We looked for the biaxial strain in the (010) plane that brings the density of NiSi (Pnma) to 6.125 g/cm³ (tolerance 0.010 g/cm³), calculating with PBEsol in VASP. We can carry out calculations at -3, -2, -1 and 0 %, and at no other settings.

At 0 % the result is 6.103 g/cm³. At this stage the value is too low. Given that stretching a crystal usually lowers its density, the next setting is -1 %, at 6.154 g/cm³. No available setting hits 6.125 g/cm³ closely enough. It sits between the values for the neighbouring settings -1 % and 0 %, with 0 % the closer at 6.103 g/cm³. A linear estimate between the two reaches the target at about -0.4 %.